This section finds the biaxial strain in the (001) plane at which the minimum direct gap of Ca2ZnO3 (Immm) comes to 2.73 eV, within 0.03 eV, using calculations with PBE in GPAW 26.7.0. Calculations are available only at 0, +1.2, +2.4 and +3.6 %.

The search begins at 0 %, which gives 2.87 eV. The search began at the end of the range of settings, where the result came out too high. This leaves settings on one side only. With +2.4 % the calculation gives 2.55 eV. On a straight line through the last two runs, the target falls at roughly +1.0 %. The next run is therefore at +1.2 %, which gives 2.72 eV. The target is reached within the tolerance, and the search finishes here.